For SiPbC2 (Pmm2), we look for the pressure at which the change in volume per atom equals -1.89 % within a tolerance of 0.10 %. The answer is found by running rev-vdW-DF2 calculations in VASP at several settings. Calculations in this data set can be run only at 0.5, 1, 1.5 and 2 GPa, and no intermediate settings are available.

The initial run is made at 1.5 GPa and gives -2.75 %. The result is too low, but one run cannot show which way the setting should change, so the next calculation is done at 1 GPa. It gives -1.92 %. This is within the tolerance of the target, so the search ended here after two runs.